The search covers 13 crystals that contain gallium. The goal is a Debye temperature within 30 K of 805 K, computed with PET-OMAD-S in UPET 0.3.1 for one candidate after another. The mean atomic mass of each candidate is already known:

| candidate | structure | mean atomic mass (u) |
|---|---|---|
| GaInAs2 | P3m1 | 84 |
| Sc3GaN4 | I4/mmm | 33 |
| Al3Ga2B3N8 | Pm | 23 |
| GaAgSnS4 | I-4 | 61 |
| AlGa3In8P12 | P1 | 64 |
| GaB3N4 | P-43m | 20 |
| ZnGa2Te4 | I-4 | 102 |
| Sc3AlGaN5 | Cm | 30 |
| Al3GaSb4 | P-4m2 | 80 |
| GaCu3N | Pm-3m | 55 |
| GaAs | zinc blende | 72 |
| Ga2Ru | Fddd | 80 |
| Al3Ga3SbAs3P2 | Cm | 58 |

The choice follows a trend from earlier results for crystals that contain gallium: where the mean atomic mass is higher, the Debye temperature is mostly lower.

The first calculation, for Al3GaSb4, gives a Debye temperature of 269 K. This is too low, so the next candidate has a lower mean atomic mass: Sc3GaN4, at 33 u. It gives 805 K. With this result, the crystal fits the target of 805 K, and no further candidates are needed. The search took two runs.